## Ba2TiSnO6 (P4/mmm): adjusting biaxial strain in the (001) plane to reach a required density

Problem: determine the biaxial strain in the (001) plane that gives Ba2TiSnO6 (P4/mmm) a density of 6.628 g/cm³ ± 0.010 g/cm³. Method: r2SCAN, as run in VASP. Calculations are available only at the following settings: -1, 0, +1 and +2 %.

The search starts at +1 %. The result there is 6.535 g/cm³. Result so far: too low. Physical basis for the next step: stretching a crystal usually lowers its density. Next setting: -1 %, giving 6.712 g/cm³. The last two results, joined by a straight line, meet the target at about -0.1 %. At 0 %, the available setting closest to this, the result is 6.624 g/cm³. Since this value is within the tolerance, no further run is needed. In total, the search took three runs.